**Finding a crystal with a specified density among crystals that contain gold**

We ask which of 15 crystals that contain gold has a density of 16.63 g/cm³, within 0.40 g/cm³. We compute the density for one candidate at a time with PBEsol in the unnamed plane-wave code.

For guidance, the known mean atomic mass of each candidate appears below.

```
candidate,mean atomic mass (u)
InAu3 (I4/mmm),176
Ga3AuAs2Se2 (P-4m2),89
ScZnAu6 (Cm),162
La3Au4 (R-3),172
Ag3Au (Cu3Au type),130
Ag2Au (antifluorite),138
Au2HgSiSe4 (I-42m),117
CrAuS2 (R-3m),78
Ni5AuSn6 (R-3),100
Au5PdSn6 (P-3m1),150
InAuPdSb (P3m1),135
Y5AuTe4 (I4/m),115
NaAuSe (P6_3/mmc),100
Cs2AuSbCl6 (P4/mmm),80
Cr4InAuS8 (F-43m),55
```

Among crystals that contain gold, those with a higher mean atomic mass mostly have a higher density, according to earlier results. The search uses this trend. We start with Ga3AuAs2Se2, which gives 6.31 g/cm³. Since the value is below the target, we try La3Au4, with a higher mean atomic mass of 172 u. This gives 11.59 g/cm³. This falls short of the target. The next candidate has a higher mean atomic mass. We choose InAu3, with 176 u, which yields 16.37 g/cm³. The target, 16.63 g/cm³, is thus met by this crystal. In total the search took three runs.